**Matching a required mean nearest-neighbour distance within a set of crystals of space group P-6m2**

Here is a search problem. Which of these 15 crystals of space group P-6m2 has a mean nearest-neighbour distance of 2.90 Å to within 0.05 Å? We answer it with VASP 6.6.1 at the r2SCAN level, one candidate after another. Each candidate's mean atomic mass is known in advance and listed here.

```
candidate  mean atomic mass (u)
Cr5W2N7                    51.8
Sr2IBr3                    90.3
Pd4PtGe                   115.6
YNbN2                      52.5
TaCo6W                     89.8
KZnCO3F                    26.2
LaNi4Au                    95.1
Ta2W3CN4                   98.1
Zn3AlAs2P                  57.7
Zr5TiN6                    49.0
CsZnAs                     91.1
Li2CdGe                    49.7
CsCdHCO3                   43.8
Sc2ZnGeO6                  32.4
MgScAu6                   156.4
```

To choose the next candidate, we use a trend from earlier results for crystals of space group P-6m2: where the mean atomic mass is higher, the mean nearest-neighbour distance is mostly larger too.

We start with Pd4PtGe, which gives 2.60 Å. Since the result is too low, MgScAu6 comes next. Its mean atomic mass of 156.4 u is higher. The calculation gives 2.90 Å. This crystal fits the target, and the search is done.